### Setting the band gap of MnTl4SnF12 (R-3m) through the choice of pressure

We want the pressure at which MnTl4SnF12 (R-3m) has a band gap of 1.59 eV, to within 0.04 eV. The runs use LDA in CP2K. Structure relaxation was done separately, with PBEsol. The available settings are 0, 2, 4, 6 and 8 GPa. There are no runs at any other setting.

The first run is at 0 GPa and gives 2.17 eV. Too high at an extreme setting means the search can only move one way. The next run uses 2 GPa and returns 1.98 eV. On a straight line through the last two results, the target sits at about 6.1 GPa. At 6 GPa, the nearest setting, we get 1.60 eV. That is close enough to 1.59 eV, within the tolerance, so the search ends after three runs.

The table below repeats each run from the text above, in chronological order.

<table>
<tr><th>pressure (GPa)</th><th>band gap (eV)</th></tr>
<tr><td>0</td><td>2.17</td></tr>
<tr><td>2</td><td>1.98</td></tr>
<tr><td>6</td><td>1.60</td></tr>
</table>